For ZrHfO4 (P-4m2), we vary the biaxial strain in the (001) plane until the mean nearest-neighbour distance matches 2.0790 Å within 0.0020 Å. All runs use AM05 in Quantum ESPRESSO. The available settings are limited to -2, -1, 0, +1 and +2 %.

Our starting point is +2 %, with a result of 2.0872 Å. So far the result is too high. From physics, stretching a crystal usually moves its atoms apart. This points to 0 %, and the run gives 2.0683 Å. A linear estimate from the last two runs places the target near +1.1 %. We run the closest available setting, +1 %, and obtain 2.0778 Å. The search therefore ends after three runs, since the result falls within the tolerance.